The search concerns 10 crystals of space group P3m1, of which one with an elastic constant C13 of 159.84 GPa (within 5.00 GPa) is wanted. Each elastic constant C13 is calculated separately with r2SCAN in the unnamed plane-wave code.

The candidates are listed below together with their volume per atom, taken from earlier calculations.

```
candidate   volume per atom (Å³)
TiAlCu                     14.64
GaIn5SbP5                  26.28
Mg3TeS2                    26.03
Mg3TeSeS                   27.34
SiGe7                      22.40
Zr2MoC2N                   11.88
GaIn5SbAs5                 28.64
GaIn5SbN5                  17.60
TiNb2SiC4                  12.93
Al2CuAu                    15.23
```

For crystals of space group P3m1, a larger volume per atom has mostly been found together with a lower elastic constant C13. The next candidate is chosen on this basis. An elastic constant C13 of 33.27 GPa is obtained for the first candidate, GaIn5SbP5. Too low a value is obtained, so the search moves to a smaller volume per atom. For Zr2MoC2N, with 11.88 Å³, the result is 160.71 GPa. The target is met by this crystal, so no further candidates are examined.